We search 12 crystals that contain gallium for one with a formation energy of -1.495 eV/atom to within 0.050 eV/atom. Candidates are calculated one after another using r2SCAN in the unnamed code. The volume per atom of each candidate is known from earlier calculations and is listed in the following table.

```
candidate    structure  volume per atom (Å³)
Ga3BSbP3          Pmm2                  19.8
GaInS2          P4/mmm                  20.2
ScGaO3          P6_3cm                  10.9
Al3Ga3As4P2         P1                  22.0
AlGa2As2P         P3m1                  22.0
Ga3InAs4         P-43m                  24.1
V2GaC         P6_3/mmc                  11.8
GaBiTeO6          P312                  12.8
YGa2BN4           P3m1                  11.6
GaInSbN            R3m                  21.7
GaInSbAs        P222_1                  28.7
Sc4Ga3InN8        P2/m                  11.0
```

The choice of the next candidate follows a tendency seen in earlier results for crystals that contain gallium, where a larger volume per atom mostly goes with a higher formation energy. The first candidate is Ga3InAs4, with a formation energy of -0.420 eV/atom. The value exceeds the target, so we turn to a smaller volume per atom and calculate GaBiTeO6 (12.8 Å³), which yields -1.487 eV/atom. This crystal is therefore the one that was sought, and the search ends after two runs.